## Which share of V replaced by W gives V (bcc) the linear thermal expansion coefficient at 300 K we want

At what share of V replaced by W does the linear thermal expansion coefficient at 300 K of V (bcc) come to 5.18 ×10⁻⁶/K (within 0.03 ×10⁻⁶/K)? To find out, we ran PET-OMAD-S calculations in UPET. Runs can only be done at the following settings: 25, 50, 75 and 100 %.

Starting at 25 %, we get 7.70 ×10⁻⁶/K. With the first run at one end of the range and its value too high, the remaining choices all lie on one side. Running 75 % gives 5.27 ×10⁻⁶/K.

Right direction, but still short of the target. We continue to 100 % and get 5.20 ×10⁻⁶/K. This is close enough to the target of 5.18 ×10⁻⁶/K, which ends the search after three runs.